## Tuning MgSnO2 (P4mm) to a wanted mean nearest-neighbour distance by varying the pressure

At what pressure does MgSnO2 (P4mm) reach a mean nearest-neighbour distance of 2.0955 Å, to within 0.0010 Å? Calculations with PBEsol+D3 in SIESTA 5.4.2 can settle this. For this one, runs can be done at 0, 2, 4 and 6 GPa and nowhere in between.

Starting at 0 GPa, the run gives 2.1093 Å.

At this point the result is too high. The physics helps here: pressure usually brings the atoms closer together. So 4 GPa is the sensible next step, and it returns 2.0950 Å.

That meets the target within the tolerance, and the search ends here.

Between the runs, 2.0955 Å itself would be hit at around 3.86 GPa.